Matching a target elastic constant C11 within crystals of space group Pm-3m

This entry records a search among 11 crystals of space group Pm-3m for an elastic constant C11 of 126.3 GPa, within 10.0 GPa. I run r2SCAN in VASP for one candidate at a time.

The volume per atom of each candidate is known from earlier calculations:

\begin{tabular}{lr}
\hline
candidate & volume per atom (Å³) \\
\hline
Ca3GeN & 22.1 \\
Sc3PbC & 18.9 \\
KB6 & 10.7 \\
Bi & 34.3 \\
Ca3PbO & 22.9 \\
CdSn3S4 & 23.3 \\
Lu3TlC & 21.6 \\
Sc3SnC & 18.6 \\
Y3GaP4 & 22.1 \\
LaY3Se4 & 25.1 \\
HfV3C4 & 9.9 \\
\hline
\end{tabular}

Earlier results for crystals of space group Pm-3m show that those with a larger volume per atom mostly have a lower elastic constant C11. I use this to guide the choice.

1. I start with CdSn3S4, which gives 143.6 GPa.
2. The result is too high. Next is LaY3Se4, whose volume per atom is larger at 25.1 Å³, and it gives 201.1 GPa.
3. The result for LaY3Se4 moved away from the target, against the rule of thumb, so the volume per atom is not all that counts. I continue the search. To bring the value down I go to a larger volume per atom: Bi at 34.3 Å³ gives 130.4 GPa.

The result is close enough to 126.3 GPa, which makes this the crystal I was after.